**Selecting among crystals of space group Fm-3m by their longitudinal speed of sound**

The aim is to find, among 15 crystals of space group Fm-3m, a crystal whose longitudinal speed of sound is 5.178 km/s to within 0.100 km/s. Candidates were calculated one after another using MACE-MPA-0 in MACE 0.3.16.

For every candidate, the mean atomic mass is known beforehand and given below.

| candidate | mean atomic mass (u) |
|---|---|
| ZrNbPb2O6 | 69 |
| Ba2AlOsO6 | 59 |
| K2HfRuO6 | 45 |
| Mg6MnO8 | 22 |
| NaLuZr2O6 | 48 |
| HfTiPb2O6 | 74 |
| Sc7ZrN8 | 32 |
| La2ScAlO6 | 45 |
| Sr2LiReO6 | 46 |
| Ba2LiReO6 | 56 |
| Ba2TiTaO6 | 60 |
| KZr2AlO6 | 34 |
| Ba2CaWO6 | 59 |
| FeNi6Pt | 75 |
| Ca2LiReO6 | 37 |

For crystals of space group Fm-3m, earlier results indicate that the longitudinal speed of sound is mostly lower where the mean atomic mass is higher. The choice of candidates follows this tendency.

The value obtained for Ca2LiReO6, the starting candidate, is 5.519 km/s.

The value lies above the target. K2HfRuO6, whose mean atomic mass is higher at 45 u, is therefore calculated next and gives 6.743 km/s.

The result for K2HfRuO6 does not follow the expected trend and moves away from the target. The mean atomic mass is therefore only a partial guide, and further candidates are considered. The next candidate is Ba2TiTaO6, selected for its higher mean atomic mass of 60 u, since the previous value was too high. Its result is 6.100 km/s.

As the result exceeds the target, the search moves to a higher mean atomic mass. The next candidate, ZrNbPb2O6 (69 u), yields 5.192 km/s.

This is the crystal that was looked for, and the search concludes after four runs.